Finding a target mean nearest-neighbour distance for Si2SnC (Pmm2) by varying the pressure

At which pressure does the mean nearest-neighbour distance of Si2SnC (Pmm2) reach 2.2096 Å, within 0.0020 Å? We answer this with calculations using PET-OMat-S in UPET. Runs are available at 0, 1.5, 3 and 4.5 GPa and at no other settings.

A first calculation at 3 GPa yields 2.1821 Å. A value that is too low can be corrected with some basic physics: pressure usually brings the atoms closer together. So we move to 1.5 GPa. This gives 2.1955 Å.

Drawing a straight line through the last two results, we expect the target near -0.1 GPa. We run at 0 GPa, the closest setting we can use, and get 2.2088 Å. That is within the tolerance, and no further runs are needed.